At which pressure does the lattice parameter c of HfNbSe4 (P2/m) reach 6.149 Å, within 0.006 Å? Calculations with PBE+D3(BJ) in VASP answer this. Runs can only be done at 0, 1, 2, 3 and 4 GPa. Nothing in between is available.

The first run, at 0 GPa, gives 6.180 Å. We know that pressure usually shortens the lattice parameters. With the value so far too high, the next setting to try is 1 GPa. It gives 6.148 Å.

This lies within the tolerance, and the search ends. Linear interpolation between the runs places an exact 6.149 Å near 0.97 GPa.